Which of 11 crystals that contain oxygen has an elastic constant C13 of 72 GPa, within 3 GPa? We calculate the elastic constant C13 one candidate at a time with MACE-MPA-0 in MACE 0.3.16.

Earlier calculations give the volume per atom of each candidate, listed below.

```
candidate	structure	volume per atom (Å³)
Zn2Cd2GeSn3O12	R3	12.3
LaNbSi2O8	I-4m2	12.3
KLiNbBiO6	R3	13.8
Eu2TeO	R-3m	24.0
Sc4CuAg3O8	R-3m	14.0
Ba4CaO5	I4/m	20.3
BaAl2PbO6	P4/mmm	11.8
Ca2ZrTaO6	P4/mmm	13.7
HfNbGe2O8	P422	10.3
HfZnCu2O4	P-3m1	13.1
Zn2GeO3	P3m1	13.9
```

Earlier results for crystals that contain oxygen show that those with a larger volume per atom mostly have a lower elastic constant C13, which guides our choice among them.

1. We start with LaNbSi2O8, which gives 123 GPa.
2. The value is above the target. The next candidate should have a larger volume per atom. Sc4CuAg3O8 has 14.0 Å³, and it gives 73 GPa.

This crystal is the one we were looking for, and the search ends here after two runs.